Which of 8 sheets that contain tellurium has a maximum atomic spin moment of 1.004 μB, within 0.100 μB? Maximum atomic spin moment is calculated one candidate at a time with PBEsol in VASP. Earlier calculations give the mean nearest-neighbour distance of each candidate:

| candidate | mean nearest-neighbour distance (Å) |
|---|---|
| LaNdTe6 | 3.1378 |
| VMoTeS3 | 2.4040 |
| CrPbTe3 | 2.7577 |
| VFeTe2S2 | 2.3681 |
| NbVTe4 | 2.7158 |
| CrWSn2Te6 | 2.7388 |
| CuMoTeO6 | 1.8566 |
| MnBiSbTe4 | 2.9340 |

For sheets that contain tellurium, earlier results link a larger mean nearest-neighbour distance mostly to a larger maximum atomic spin moment, which guides the next choice.

Run 1 is LaNdTe6, with maximum atomic spin moment at 2.972 μB. The result is too high, so NbVTe4 follows, its mean nearest-neighbour distance smaller at 2.7158 Å. Result 1.056 μB. This is the crystal sought, found after two runs.